**Searching films that contain oxygen for a given electron affinity**

Here we look for a crystal among 9 films that contain oxygen with an electron affinity of 1.79 eV, within 0.10 eV, calculating the electron affinity with r2SCAN in the unnamed code candidate by candidate. The table below lists the band gap of each candidate, taken from earlier calculations.

| candidate | crystal structure | film | band gap (eV) |
|---|---|---|---|
| HfO2(110) | P2_1/c | 7.2 Å | 4.51 |
| BiVO4(100) | I4_1/amd | 3.7 Å | 3.68 |
| TaAlO4(010) | Pbcn | 11.3 Å | 3.89 |
| ScTaO4(100) | Cmmm | 10.0 Å | 0.59 |
| BaZrO3(100) | I4/mcm | 11.9 Å | 4.04 |
| Zr3HfO8(001) | Immm | 10.4 Å | 3.11 |
| Sr2TaGaO6(100) | I4/m | 11.1 Å | 3.77 |
| RuWO4(001) | P-42_1m | 17.0 Å | 0.28 |
| YTaO4(100) | P2_1 | 5.1 Å | 3.49 |

Earlier results for films that contain oxygen show that those with a larger band gap mostly have a smaller electron affinity, which helps guide the choice.

The search starts with Zr3HfO8(001), which gives 4.00 eV. That is above the target. Next comes HfO2(110), with a larger band gap of 4.51 eV, and it gives 1.79 eV. That is close enough to 1.79 eV, which makes this the crystal the search was after.